The aim is to find, among 11 crystals that contain lead, one with a minimum direct gap of 0.9 eV, within 0.1 eV. Candidates are calculated one after the other with rev-vdW-DF2 in Quantum ESPRESSO. Known beforehand for all candidates is the mean atomic mass, given here:

| candidate | structure | mean atomic mass (u) |
|---|---|---|
| Pb2SbAsTe5 | P3m1 | 138.8 |
| MgPb2O3 | P4mm | 81.1 |
| SiPb5O8 | P-1 | 85.1 |
| Ge3PbTe4 | Pm | 116.9 |
| GePbSeS | Amm2 | 97.7 |
| Sn3Pb5TeSe7 | Pm | 129.5 |
| SnPbF4 | C222_1 | 67.0 |
| Sn2Pb2Se3S | Pm | 115.1 |
| SnPbCl2O2 | Pc | 71.5 |
| PbBr2 | R-3m | 122.3 |
| BePbSeS | P3m1 | 81.8 |

For crystals that contain lead, earlier results link a higher mean atomic mass to a smaller minimum direct gap in most cases. Candidates are chosen with this in mind.

The first candidate is MgPb2O3. Its minimum direct gap comes out as 1.9 eV. The result exceeds the target. Next comes GePbSeS, whose mean atomic mass is higher at 97.7 u. Result: 0.9 eV. The search ends with this crystal.